ZrHfC2 (R-3m): the biaxial strain in the (0001) plane required for a specified maximum zone-centre phonon frequency without LO shift

To locate the biaxial strain in the (0001) plane giving a maximum zone-centre phonon frequency without LO shift of 698.2 cm⁻¹ (within 2.0 cm⁻¹) for ZrHfC2 (R-3m), a series of PBE calculations was run in CP2K 2026.2. The grid of settings comprised -2, -1, +1 and +2 % only.

Starting at +1 %, we obtained 665.7 cm⁻¹. The result fell short of the target. With only one point available, the direction of change was unknown, and a further run at -1 % gave 686.9 cm⁻¹.

A linear estimate from the last two runs placed the target near -2.1 %, so the next run was made at -2 %, the closest available setting. It gave 697.2 cm⁻¹. This agreed with the target of 698.2 cm⁻¹ within the tolerance, and no more runs were needed after three runs.

In the order of execution, the runs described in this section were as follows.

```
strain (%)  max. phonon at Γ, no LO shift (cm⁻¹)
1                                          665.7
-1                                         686.9
-2                                         697.2
```